A survey of crystals of space group Amm2 for a prescribed band gap

The search covers 11 crystals of space group Amm2, of which one with a band gap of 2.6 eV, to within 0.1 eV, is required. Each candidate is calculated individually with r2SCAN+rVV10 in VASP.

Earlier calculations provide the volume per atom for every candidate, as given in the following table.

| candidate | volume per atom (Å³) |
|---|---|
| ZnSn3O4 | 17.09 |
| Ge2SeS | 21.36 |
| Ga2PN | 16.77 |
| GaB5P3N3 | 13.16 |
| In4AsP3 | 26.12 |
| Ga2BN3 | 11.53 |
| CrMoO6 | 13.83 |
| Pb2SeS | 27.21 |
| Sn2SeS | 25.23 |
| NaTa2AgO6 | 12.29 |
| Al3B5N8 | 10.85 |

Earlier results for crystals of space group Amm2 show that those with a larger volume per atom mostly have a smaller band gap, and this guides the choice of candidates. GaB5P3N3 is calculated first and gives 0.8 eV. Since the value falls short of the target, the next candidate should have a smaller volume per atom. The choice falls on Al3B5N8 (10.85 Å³), which gives 3.0 eV. Drawing a straight line through the two most recent results, the target corresponds to a volume per atom of approximately 11.27 Å³. The closest remaining candidate is Ga2BN3, at 11.53 Å³, which gives 2.8 eV. Being too high, this value points to a crystal with a larger volume per atom. NaTa2AgO6, with 12.29 Å³, is calculated next and gives 2.6 eV. This crystal thus satisfies the criterion, and the search ends here.